For AgBiNCl (R3m), we seek the pressure at which the change in volume per atom equals -2.74 % within 0.10 %, using rev-vdW-DF2 calculations in VASP. For reference, the available settings are 0.5, 1, 1.5 and 2 GPa, and no others.

Starting at 1 GPa, the calculation gives -1.42 %. The value is above the target, and a single run cannot tell the direction, so we try 1.5 GPa next. The result is -2.09 %. A linear estimate from the last two runs puts the target near 1.99 GPa. The closest setting that can be used is 2 GPa, and it gives -2.74 %. The value is now close enough to -2.74 %, and the search ends after three runs.